## A screen of crystals of the Cu3Au type that contain zinc by Debye temperature

The question here is which of 10 crystals of the Cu3Au type that contain zinc reaches a Debye temperature of 356.1 K, give or take 8.0 K. We calculated the Debye temperature one candidate at a time, using PET-OMAD-S in UPET.

Here are the mean nearest-neighbour distances of all the candidates, as found in earlier calculations.

```
candidate	mean nearest-neighbour distance (Å)
Zn3Au	2.738
ZnPt3	2.738
NaZn3	2.872
TaZn3	2.734
HfZn3	2.820
ZnAg3	2.822
VZn3	2.658
ZnAu3	2.836
TiZn3	2.725
NbZn3	2.742
```

Our choice was guided by earlier results for crystals of the Cu3Au type that contain zinc, where those with a larger mean nearest-neighbour distance mostly have a lower Debye temperature.

The first candidate is NaZn3, and its Debye temperature comes out as 265.0 K.

The value is below the target, so we picked HfZn3, which has a smaller mean nearest-neighbour distance (2.820 Å). Its result is 299.2 K.

From a straight line through the last two results, the target lies at a mean nearest-neighbour distance of about 2.733 Å. The nearest candidate left is TaZn3, with 2.734 Å, giving 355.6 K.

Since this is within the tolerance of the target, we can stop here.